## Search over strain along [100] under uniaxial stress for a chosen transverse strain of ThZrTiO6 (Cm)

For ThZrTiO6 (Cm), the strain along [100] under uniaxial stress giving a transverse strain of −0.582 %, to within 0.060 %, was sought through a series of calculations with r2SCAN+rVV10 in the unnamed code. Calculations could be carried out only at -1.6, -0.8, +0.8 and +1.6 %.

At −1.6 %, the starting point, the result was 0.576 %. The result up to this point was too high. Because a crystal that is stretched in one direction usually shrinks across it, the setting was changed to −0.8 %. This gave 0.282 %. From the last two runs, a linear estimate placed the target at roughly +1.55 %. The nearest setting available was +1.6 %, which gave −0.569 %. This was within the tolerance, and the search ended.